Crystals with the wurtzite structure: picking a crystal by its estimated Vickers hardness

We search 9 crystals with the wurtzite structure for an estimated Vickers hardness of 5.8 GPa within 0.6 GPa, computing one candidate at a time with PET-MAD-S 1.6+D3(BJ) in UPET 0.3.1.

For each candidate we already know the bulk modulus from previous calculations, as the table shows.

| candidate | bulk modulus (GPa) |
|---|---|
| InAs | 58.21 |
| GaN | 192.63 |
| InSb | 45.23 |
| GaP | 82.76 |
| AlN | 198.61 |
| GeC | 182.42 |
| InP | 67.19 |
| GaSb | 51.78 |
| AlSb | 53.07 |

We pick candidates with a simple rule that holds for crystals with the wurtzite structure: a higher bulk modulus usually comes with a higher estimated Vickers hardness.

First you compute GaN and get 16.6 GPa.

That is too high, so the next candidate has a lower bulk modulus: GaP, with 82.76 GPa. It gives 7.7 GPa.

The last two points suggest, on a straight line, a bulk modulus of roughly 59.30 GPa. Among the remaining crystals InAs is closest, at 58.21 GPa. Its result is 4.0 GPa.

From a linear estimate, the target sits at a bulk modulus of about 70.15 GPa. InP, with 67.19 GPa, is the nearest candidate left and gives 4.5 GPa.

After four runs, the search stops. The results and the search rule put the bulk modulus of the wanted crystal between 67.19 GPa and 82.76 GPa. No untried candidate falls in this window, so the search returns no crystal. Of all results, InP comes closest, with 4.5 GPa.